The task is to identify which of 10 crystals with the zinc-blende structure has a volume per atom of 34.93 Å³ within 1.00 Å³. Candidates are calculated one after another with HISS, using the unnamed plane-wave code. Known values of the mean atomic mass are collected for every candidate in the table below.

| candidate | mean atomic mass (u) |
|---|---|
| BN | 12.4 |
| InSb | 118.3 |
| HgTe | 164.1 |
| GeSn | 95.7 |
| SiGe | 50.4 |
| InBi | 161.9 |
| ZnS | 48.7 |
| MnN | 34.5 |
| CoN | 36.5 |
| MgTe | 76.0 |

Among crystals with the zinc-blende structure, earlier results indicate that the volume per atom is mostly larger where the mean atomic mass is higher. This trend was used in selecting candidates. A first calculation is performed for SiGe and yields a volume per atom of 21.03 Å³. Since the value is too low, the search moves to a higher mean atomic mass. For GeSn, with 95.7 u, 28.13 Å³ is obtained. This result is too low, so a crystal with a higher mean atomic mass is taken next: InSb, with a mean atomic mass of 118.3 u. It gives 34.36 Å³. This crystal is thus the one sought, and no further candidates were calculated. In total, three runs were made.